Determination of the biaxial strain in the (100) plane at which SnSiO4 (Cmmm) attains a target volume per atom

The question addressed was at which biaxial strain in the (100) plane the volume per atom of SnSiO4 (Cmmm) attains 9.982 Å³, within 0.030 Å³. It was answered by MACE-MPA-0 calculations performed with MACE. Only the settings -4.5, -3, -1.5 and 0 % can be used for the runs.

The first run, at 0 %, gave 10.214 Å³. So far the result is too high. It is known that stretching a crystal usually gives it more volume. Accordingly, −3 % is chosen as the next setting, and 9.751 Å³ is obtained.

A linear estimate from the two most recent runs gives about −1.5 %. Since −1.5 % is the nearest available setting, it was used. The result was 9.982 Å³. The target of 9.982 Å³ is thus met within the tolerance, and the search is ended after three runs.